At which biaxial strain in the (0001) plane does the band gap of GaIn3Se2S2 (R3m) come to 0.170 eV, within 0.005 eV? Calculations with rev-vdW-DF2, performed in VASP, are used to answer this. Only the following settings can be evaluated: 0, +0.8, +1.6 and +2.4 %.

An initial run is made at 0 % and gives 0.318 eV. With the first run at the limit of the range giving too high a value, the remaining settings all lie on one side of it. Of these, +1.6 % is taken next. The result is 0.184 eV. The previous step moved toward the target without reaching it. A run further on, at +2.4 %, yields 0.172 eV. This satisfies the tolerance, and the search is concluded.

A summary of the runs, arranged in the order in which they were made, is given in the following table.

| strain (%) | band gap (eV) |
|---|---|
| 0 | 0.318 |
| 1.6 | 0.184 |
| 2.4 | 0.172 |